We look for a maximum zone-centre phonon frequency without LO shift of 278.3 cm⁻¹, within 10.0 cm⁻¹, among 10 crystals that contain aluminium, calculating one candidate at a time with PET-OMat-S in UPET.

We start from the bulk modulus values of the candidates, which come from earlier calculations:

```
candidate   structure  bulk modulus (GPa)
Al4Te3           R-3m               44.40
AlGa4Sb5          I-4               46.69
AlIn2SbN2          Pm               66.92
AlGaW6           Pm-3              251.56
VAlFe2        Heusler              215.53
Mn4AlInC2       P-6m2              154.40
Al2CuAg           R3m              101.45
Al2CoRu        P4/mmm              180.40
Nb4AlN5          C2/m              255.90
Al4CoAs4Se        R3m               60.79
```

In earlier results for crystals that contain aluminium, the maximum zone-centre phonon frequency without LO shift mostly rises with the bulk modulus, so a higher bulk modulus points to a higher maximum zone-centre phonon frequency without LO shift. This guides our choice.

1. The calculation for Al4CoAs4Se, the first candidate, gives 363.2 cm⁻¹.
2. Since the value is too high, the next candidate has a lower bulk modulus: Al4Te3 with 44.40 GPa, giving 277.1 cm⁻¹.

This is the crystal we were looking for.